The formation energy of SnS2 (Fd-3m) is to be brought to -0.3794 eV/atom, within 0.0020 eV/atom, by choosing the share of S replaced by Se. Each run is a PBE calculation in the unnamed plane-wave code. The available settings are 0, 25, 62.5, 75 and 100 %. Runs cannot be performed anywhere else.

The first run, at 100 %, gives -0.3318 eV/atom.
The first run, at the outermost setting, gave a value that is too high. With that, the search can only move in one direction. Next comes 62.5 %, with a result of -0.3457 eV/atom.
Right direction, but not far enough. The next run, at 0 %, gives -0.3790 eV/atom.
That is close enough to the target, so we stop here.

For reference, all of the runs are set out below in the order in which they were made.

| share replaced (%) | formation energy (eV/atom) |
|---|---|
| 100 | -0.3318 |
| 62.5 | -0.3457 |
| 0 | -0.3790 |